We want the biaxial strain in the (001) plane at which ZnSe (zinc blende) has a c-axis lattice thermal conductivity at 300 K of 22.9 W/(m K), within 0.2 W/(m K). To find it, runs are made with PET-MAD-S 1.6 in UPET. Runs are possible at -1.5, -0.75, +0.75 and +1.5 % and at no other settings.

Starting at -1.5 %, we obtain 23.6 W/(m K). With the first setting already at the limit of the range and its result too high, every remaining candidate lies on one side. Next in line is +0.75 %, with a result of 20.8 W/(m K). From the last two runs, a linear estimate places the target near -0.94 %. The run at -0.75 %, the nearest available, yields 22.8 W/(m K). This is within the tolerance of the target, and the search is complete.